# Finding the strain along [0001] under uniaxial stress that gives GaAlP2 (P3m1) a chosen volume per atom

Using VASP with PBEsol, we search for the strain along [0001] under uniaxial stress at which the volume per atom of GaAlP2 (P3m1) equals 20.044 Å³ within 0.030 Å³. The set of available settings is limited to -2, -1, 0, +1 and +2 %.

The first calculation is made at 0 % and gives 20.287 Å³.

The value so far is too high. Since stretching a crystal usually gives it more volume, the next setting should be -2 %, which gives 20.042 Å³.

That is within the tolerance, so the search finishes after two runs.

An interpolation between the runs suggests that the value would be exactly 20.044 Å³ at roughly -1.98 %.